At which biaxial strain in the (001) plane does the band gap of BaCaMg4As4 (P2/m) reach 1.00 eV, within 0.01 eV? We answer this with calculations using PBEsol in SIESTA. Settings in between cannot be run. The allowed settings are -2.4, -1.6, -0.8 and 0 %.

A first run at 0 % gives 1.16 eV. The first run sits at one end of the available settings. Its value is too high. Settings on one side remain to be tried. Next comes -0.8 %, with a result of 1.08 eV.

The last two runs give a linear estimate of about -1.60 %. The nearest available setting is -1.6 %. There we get 1.00 eV. The result agrees with 1.00 eV within the tolerance. The search ends after three runs.